Using SevenNet-l3i5 in SevenNet, we look for the strain along [0001] under uniaxial stress that brings the transverse strain of BeO (wurtzite) to -0.45 %, allowing a tolerance of 0.05 %. No settings other than -3, -1.5, +1.5 and +3 % were considered in the runs.

At +1.5 %, the initial run returns -0.24 %. The current value is too high, and the physics offers a clear guide here: a crystal that is stretched in one direction usually shrinks across it. Following this, the search turns to +3 %, where the value is -0.45 %. With the result now inside the tolerance, the search ends. It required two runs in all.